Using VASP with AM05, the degree of spin polarisation near the Fermi level was computed candidate by candidate to find which of 8 crystals of space group I4/mmm comes to 77 % within 3 %. Prior to computing the properties, each structure was relaxed with PBEsol. Already available for all candidates is the mean atomic mass, as listed here.

<table>
<tr><th>candidate</th><th>mean atomic mass (u)</th></tr>
<tr><td>Co3Cu</td><td>60</td></tr>
<tr><td>ZrGa2Fe2</td><td>68</td></tr>
<tr><td>ZrFe2Ge2</td><td>70</td></tr>
<tr><td>KFe2As2</td><td>60</td></tr>
<tr><td>BaCo2As2</td><td>81</td></tr>
<tr><td>BaMn2As2</td><td>79</td></tr>
<tr><td>ZrFe2Sn2</td><td>88</td></tr>
<tr><td>K2CoF4</td><td>30</td></tr>
</table>

Earlier results for crystals of space group I4/mmm show that those with a higher mean atomic mass mostly have a lower degree of spin polarisation near the Fermi level. This trend guided the choice of candidates.

For ZrGa2Fe2, the first candidate, the result is 3 %. Since the value falls short, a candidate with a lower mean atomic mass comes next. That is K2CoF4 (30 u), which gives 100 %. Too high. A crystal with a higher mean atomic mass is chosen, Co3Cu (60 u), and gives 76 %. At 76 %, Co3Cu meets the target, which completes the search after three runs.